This section describes a search among 14 crystals that contain arsenic for a density of 4.89 g/cm³, with a tolerance of 0.08 g/cm³. Calculations are performed with PET-OMAD-S+D3(BJ) in UPET, one candidate at a time.

Known values of the mean atomic mass for the candidates are collected in the table below.

```
candidate            mean atomic mass (u)
Al2InSbAs2 (Imm2)                   73.40
Ga2InAs2P (Imm2)                    72.51
In3AsP2 (Imm2)                      80.22
AlGa2As3 (I-4m2)                    65.20
Ga4As3P (Pm)                        66.83
AlIn4Sb3As2 (R3m)                  100.14
In6SbAsP4 (Cm)                      84.12
Al2B2AsP3 (Amm2)                    30.43
GaInAs2 (P3m1)                      83.60
Ga5SbAs4 (Cm)                       77.01
Al4As3P (P-43m)                     45.46
SrPbAsI (Pmm2)                     124.16
Al2In4B2Sb3As5 (C2)                 79.67
AlGa2As2P (P3m1)                    57.87
```

Candidates are selected using a trend found in earlier results for crystals that contain arsenic: those with a higher mean atomic mass mostly have a higher density. A first calculation is made for Ga5SbAs4, yielding 5.56 g/cm³. A lower mean atomic mass is sought in the next candidate because the last result lies above the target. This leads to AlGa2As2P, with 57.87 u, which gives 4.52 g/cm³. Drawing a straight line through the last two points, the target should sit near a mean atomic mass of 64.68 u. AlGa2As3 is nearest among those left, with 65.20 u, and comes out at 4.90 g/cm³. With this result inside the tolerance, the crystal is identified as the one sought, after three runs.